At which biaxial strain in the (111) plane does the strain normal to the plane of GaIn3P4 (P-43m) come to 0.925 %, within 0.100 %? This is determined from SevenNet-l3i5 calculations carried out in SevenNet. The available runs are restricted to -2.4, -1.2, +1.2 and +2.4 %, and no intermediate settings can be computed.

The initial run is made at +2.4 % and yields −1.216 %. The current value is too low. It is known that a crystal that is stretched in a plane usually gets thinner across it. The search therefore moves to −1.2 %, which yields 0.653 %. The change was in the right direction but insufficient, so the next run is made further on, at −2.4 %. It yields 1.315 %. No available setting meets the tolerance. The neighbouring settings −2.4 % and −1.2 % bracket the target of 0.925 %, and of these −1.2 % comes closest, with 0.653 %. Interpolating linearly between them gives an estimate of about −1.7 %.